### Searching among crystals that contain tantalum for a chosen formation energy

We look for a crystal with a formation energy of -0.45 eV/atom, within 0.09 eV/atom, among 9 crystals that contain tantalum. Each candidate is calculated separately with PBEsol, using Quantum ESPRESSO 7.5. Earlier calculations provide the mean nearest-neighbour distance for every candidate. These values are collected in the following table.

| candidate | structure | mean nearest-neighbour distance (Å) |
|---|---|---|
| Li3TaO4 | I4/mmm | 2.00 |
| TaNb7N8 | Fmm2 | 2.21 |
| HfTaVN3 | P3m1 | 2.14 |
| Ta2Nb2WC5 | R-3m | 2.20 |
| TaVC2 | P4/mmm | 2.15 |
| Ta4BC | I422 | 2.43 |
| TaNbO5 | Pmc2_1 | 1.86 |
| Ta2CdO6 | C2/m | 1.92 |
| Ta2Co | I4/mcm | 2.54 |

Earlier results for crystals that contain tantalum show that those with a larger mean nearest-neighbour distance mostly have a higher formation energy. This trend guides the choice of the next candidate. The search starts with TaVC2. Its calculated formation energy is -0.55 eV/atom. The value is below the target. The next candidate therefore has a larger mean nearest-neighbour distance: Ta2Nb2WC5, at 2.20 Å, gives -0.49 eV/atom. This is the crystal the search was looking for, so no further candidates need to be checked.